We wanted to find the biaxial strain in the (001) plane at which the density of Fe2Ni (I4/mmm) came to 8.07 g/cm³, within 0.02 g/cm³, and answered this with PBE calculations in VASP. The available settings were -2, -1, 0, +1 and +2 %, and no calculations were made between or beyond them.

The first run, at −1 %, gave 8.33 g/cm³. At this stage the value was too high. It is known that stretching a crystal usually lowers its density. The search therefore continued with +1 %, and the result was 8.15 g/cm³. Treating the last two results as lying on a straight line gave an estimate of about +1.9 %, so the next run was made at +2 %, yielding 8.07 g/cm³. This fell within the tolerance, so the search was complete after three runs.